**A target maximum lasting d-shell moment among crystals of space group P4_2/mnm**

Among 12 crystals of space group P4_2/mnm, a crystal with a maximum lasting d-shell moment of 1.59 μB within 0.07 μB is sought. The maximum lasting d-shell moment is calculated for one candidate at a time, with PBEsol+DMFT in w2dynamics 1.1.5 on the bands of Quantum ESPRESSO 7.5. The crystal structures had been relaxed beforehand with r2SCAN. The calculations assume a paramagnet at 600 K. Listed below is the maximum instantaneous d-shell moment of every candidate, as known from earlier calculations.

```
candidate	max. instantaneous moment of a d shell (μB)
NbNi4P2	1.7
V2WO6	2.2
MoO2	2.1
Ta2PdO6	1.7
VO2	1.6
Rh2WO6	1.1
In3Fe	1.8
Ta2CuO6	1.0
TiS2	1.5
V8N	1.9
TiSe2	1.5
Ta2NiO6	1.9
```

Earlier results for crystals of space group P4_2/mnm show that those with a larger maximum instantaneous d-shell moment mostly have a larger maximum lasting d-shell moment. For crystals of space group P4_2/mnm, this is used to guide the choice.

Calculation of the first candidate, VO2, yields 0.66 μB.

With the result too low, MoO2 is calculated next, as its maximum instantaneous d-shell moment of 2.1 μB is larger. The value obtained is 1.63 μB.

This result is close enough to 1.59 μB, and the crystal is taken as the one sought. In total, two runs were made.